**Selecting from crystals that contain gallium by band gap**

The task: find one of 12 crystals that contain gallium whose band gap is 0.62 eV, within 0.10 eV. We calculate candidates one by one with GLLB-SC in GPAW. All structures are first relaxed with r2SCAN. Only then do we compute the values.

Each candidate comes with a known mean atomic mass, listed below.

| candidate | structure | mean atomic mass (u) |
|---|---|---|
| GaAl3As4 | P-43m | 56 |
| Al2GaN3 | I4/mmm | 28 |
| GaP | wurtzite | 50 |
| HfAlGaMoO8 | Cm | 42 |
| Ga3BN4 | P-43m | 35 |
| RbHf2GaO6 | P4/mmm | 61 |
| Al5GaSb6 | Cm | 78 |
| ScGaN2 | P3m1 | 36 |
| AgGaS2 | I-42d | 60 |
| AlGa2Sb3 | P3m1 | 89 |
| YGaP2 | P-4m2 | 55 |
| GaAl3As4 | Cm | 56 |

Earlier results for crystals that contain gallium show that those with a higher mean atomic mass mostly have a smaller band gap. We use this to guide the choice.

1. First we calculate Ga3BN4. We get 3.95 eV.
2. This is too high. So we pick a crystal with a higher mean atomic mass: Al5GaSb6, with 78 u. It gives 1.49 eV.
3. The result lies above the target. The next candidate needs a higher mean atomic mass. We take AlGa2Sb3 (89 u) and get 0.58 eV.

This is within the tolerance of the target, and the search stops after three runs.